At which pressure the lattice parameter a of MgZnO2 (R3m) comes to 3.233 Å, within 0.005 Å, is settled here by calculations with PET-OMat-S in UPET. Within this work, runs are possible at 0, 3, 6 and 12 GPa and at no other settings.

At 0 GPa, the first run yields 3.273 Å. It is known that pressure usually shortens the lattice parameters. With the present value too high, the next run therefore uses 3 GPa, which yields 3.248 Å.

A straight line through the last two runs reaches the target at about 4.8 GPa. The nearest available setting is 6 GPa, and it gives 3.225 Å. The search ends without a match. Between 3 GPa and 6 GPa, which are neighbours among the available settings, the result passes the target of 3.233 Å, yet both values stay outside the tolerance. Of the two, 6 GPa comes closest, at 3.225 Å, and linear interpolation places the target near 5.0 GPa.

Gathered here, in order of execution, are all the runs discussed in the preceding paragraphs.

```
pressure (GPa)  a (Å)
0               3.273
3               3.248
6               3.225
```